This record addresses the following question: at which biaxial strain in its plane does the ionisation energy of GeSnBi4Te8 (single layer) reach 5.161 eV, within 0.010 eV? The answer is determined by calculations with PBEsol in GPAW. Results exist for the settings 0, +1.2, +2.4 and +3.6 % only. Intermediate settings were not computed.

At 0 %, the initial calculation yields 4.913 eV. A value that is too low at the outermost setting leaves only one direction open. This was the outcome of the first run, and the search continued with +2.4 %, which gave 5.082 eV.

A linear estimate from the last two results places the target near +3.5 %. The closest setting, +3.6 %, gives 5.163 eV. The search therefore ends, having required three runs in total.